Which biaxial strain in its plane gives WS2 (single layer) an ionisation energy of 5.59 eV, within 0.01 eV? Runs with PBE in CP2K 2026.2 are carried out until this is settled. Each run must use one of the following settings: 0, +0.5, +1 and +2 %.

The first run, at 0 %, gives 5.73 eV. An initial value above the target, obtained at the limit of the range, left settings on only one side to try. Next was +0.5 %: 5.69 eV.

A linear estimate from the last two runs places the target near +1.75 %. We therefore run at +2 %, the closest setting available, and obtain 5.59 eV. This result lies within the tolerance of the target, and the search ends here.

The table below lists all runs described above, in the order in which they were carried out.

| strain (%) | ionisation energy (eV) |
|---|---|
| 0 | 5.73 |
| 0.5 | 5.69 |
| 2 | 5.59 |